## Strain along [0001] under uniaxial stress as a means of setting the mean nearest-neighbour distance of MgZnO2 (P-6m2)

At which strain along [0001] under uniaxial stress does the mean nearest-neighbour distance of MgZnO2 (P-6m2) attain 2.011 Å, within a tolerance of 0.001 Å? This question is addressed by PET-OMAD-S calculations in UPET. The available runs are restricted to settings of -0.8, 0, +0.8 and +1.6 %.

At 0 %, the first result is 2.007 Å. This value is too low, and since a single run does not indicate the direction of change, a second run is made at +0.8 %. It gives 2.002 Å. From a linear estimate through the last two points, the target is expected near -0.64 %. We therefore run at -0.8 %, the closest available setting, and obtain 2.011 Å. This falls within the tolerance, and the search is accordingly concluded.